Adjustment of biaxial strain in the (100) plane to reach a specified mean nearest-neighbour distance for Ga2SbAs (P-4m2)

The biaxial strain in the (100) plane required for the mean nearest-neighbour distance of Ga2SbAs (P-4m2) to reach 2.5481 Å, within a tolerance of 0.0020 Å, is located by a series of r2SCAN runs in the unnamed plane-wave code. Calculations were restricted to 0, +0.75, +1.5 and +2.25 %.

An initial run at 0 % yields 2.5286 Å. The current value was too low. Given that stretching a crystal usually moves its atoms apart, a run at +0.75 % was carried out, and 2.5358 Å was found. A straight line through the last two runs reaches the target at about +2.03 %. The nearest available setting, +2.25 %, gives 2.5512 Å. Since the target lies between the results at +0.75 % and +2.25 %, a run at +1.5 % is performed next, yielding 2.5434 Å. No setting meets the tolerance. The neighbouring settings +1.5 % and +2.25 % give results either side of the target of 2.5481 Å, but neither lies close enough. The nearer is +2.25 %, with 2.5512 Å, and a straight line between the two results reaches 2.5481 Å at about +1.95 %.